Identifying crystals that contain zinc with a target formation energy

The aim is to identify, from 14 crystals that contain zinc, a crystal whose formation energy equals −0.9220 eV/atom with a tolerance of 0.0700 eV/atom. Candidates are calculated one after another with MACE-MPA-0 in MACE.

Previously computed values of the volume per atom are collected for all candidates in the following table.

| candidate | structure | volume per atom (Å³) |
|---|---|---|
| ZnHgS2 | P3m1 | 23.4 |
| MgZnCd2Se2S2 | P3m1 | 25.9 |
| Mg2Zn5CdO8 | P1 | 12.8 |
| ZnPbTe2 | R-3m | 29.2 |
| ZnPd5Se | P4/mmm | 16.1 |
| Ca8ZnCuO10 | R-3m | 13.3 |
| MgZn5O6 | C2 | 12.4 |
| MgZnAs2O7 | C2 | 12.3 |
| MgZnO2 | R-3m | 9.9 |
| ZnPb4Te5 | C2/m | 33.1 |
| Ba2ZnBiAs | Ima2 | 35.0 |
| Zn4S3O | P-43m | 17.9 |
| ZnSiS3 | R3c | 17.4 |
| MgZnGeSnO6 | R3 | 11.0 |

For crystals that contain zinc, earlier data suggest that the formation energy is mostly higher where the volume per atom is larger, which is used to direct the search. The first candidate, Ca8ZnCuO10, gives a formation energy of −2.6376 eV/atom. With the value too low, a larger volume per atom is sought, and ZnPb4Te5 (33.1 Å³) is selected. It returns −0.3562 eV/atom. Joining the two most recent results with a straight line indicates a volume per atom of roughly 28.2 Å³. ZnPbTe2, at 29.2 Å³, is the closest remaining choice and returns −0.2892 eV/atom. For ZnPbTe2, the value departed from the target rather than approaching it, which shows that the volume per atom is not the sole factor. Further candidates are considered. With the value too high, a smaller volume per atom is sought, and ZnHgS2 (23.4 Å³) is selected. It returns −0.4389 eV/atom. As this exceeds the target, a crystal with a smaller volume per atom is chosen next: Zn4S3O, with 17.9 Å³, which gives −0.9415 eV/atom. As this matches the target within the tolerance, the crystal sought has been found and the search terminates.